Calculations with SevenNet-l3i5+D3(BJ) in SevenNet 0.13.0 are used to find the biaxial strain in the (110) plane that brings the minimum optical phonon frequency of AlP (zinc blende) to 387.07 cm⁻¹, within 2.00 cm⁻¹. Calculations are available only at the following settings: -2.4, -1.2, +1.2 and +2.4 %.

Starting at -2.4 %, the value comes out as 421.16 cm⁻¹.
A value that is too high at an extreme setting leaves one direction open. The search moves to -1.2 %, which gives 415.39 cm⁻¹.
Moving further in the same direction, the run at +1.2 % gives 398.14 cm⁻¹.
By a linear estimate, the target lies at about +2.7 %. The next run uses the nearest available setting, +2.4 %, and gives 386.41 cm⁻¹.
This is within the tolerance, which ends the search after four runs.